Search over biaxial strain in the (001) plane for a wanted volume per atom of ZnCd3S4 (P-43m)

The aim of this search is to find the biaxial strain in the (001) plane at which the volume per atom of ZnCd3S4 (P-43m) reaches 23.163 Å³, within 0.010 Å³. Each setting is checked by a calculation with PBEsol in the unnamed plane-wave code. No runs can be made between the listed settings, which are -1, -0.5, 0, +0.5 and +1 %.

The initial run is made at −0.5 % and returns 23.135 Å³. It is known that stretching a crystal usually gives it more volume. With the value so far too low, the workflow continues on the side this indicates and calculates 0 %, which yields 23.205 Å³. The search ends without a setting that satisfies the tolerance. Its best result comes from −0.5 %, at 23.135 Å³. Since the target of 23.163 Å³ falls between the values for the adjacent settings −0.5 % and 0 %, a linear estimate between them puts the matching setting near −0.30 %.